### Screening crystals of the WC type by Debye temperature

In this exercise, the Debye temperature of 12 crystals of the WC type is calculated one candidate at a time, using PET-OMat-S in UPET 0.3.1, until one comes within 10.00 K of 264.30 K.

The following table gives the volume per atom for each candidate, as found in earlier calculations.

| candidate | volume per atom (Å³) |
|---|---|
| TaAs | 17.63 |
| TaN | 10.96 |
| CuIr | 13.49 |
| CoCu | 11.35 |
| CoAg | 14.55 |
| NbP | 16.21 |
| NbN | 11.11 |
| ZrHf | 22.90 |
| CoRh | 12.71 |
| WC | 10.57 |
| WGe | 15.93 |
| WSi | 14.90 |

Earlier results for crystals of the WC type show that those with a larger volume per atom mostly have a lower Debye temperature, and we use this to guide the choice.

1. We start with CoAg. Its Debye temperature is calculated to be 291.93 K.
2. This is too high, so the next candidate should have a larger volume per atom: WGe, with 15.93 Å³. It gives 320.97 K.
3. Contrary to the rule of thumb, WGe takes us further from the target. Clearly the volume per atom does not decide everything, but we carry on. Since the value is too high, we try TaAs, whose volume per atom is larger at 17.63 Å³. The result is 367.16 K.
4. Against expectation, the result for TaAs is further from the target. This shows that the volume per atom alone does not determine the outcome. We continue the search. To bring the value down, we pick a crystal with a larger volume per atom: ZrHf, at 22.90 Å³. This gives 259.20 K.

The target of 264.30 K is met within the tolerance, so this is the crystal we wanted.